### The biaxial strain in the (0001) plane at which AlBN2 (R3m) reaches the strain normal to the plane I was after

Using LDA in Quantum ESPRESSO, I looked for the biaxial strain in the (0001) plane at which the strain normal to the plane of AlBN2 (R3m) equals -0.165 % to within 0.030 %. The settings available to me were limited to -1, -0.5, +0.5 and +1 %.

I started at -0.5 % and got 0.151 %. So far the value was too high. It is well established that a crystal that is stretched in a plane usually gets thinner across it, so the next setting to try was +0.5 %, and it gave -0.151 %. Since this is within the tolerance, there was no need for another run.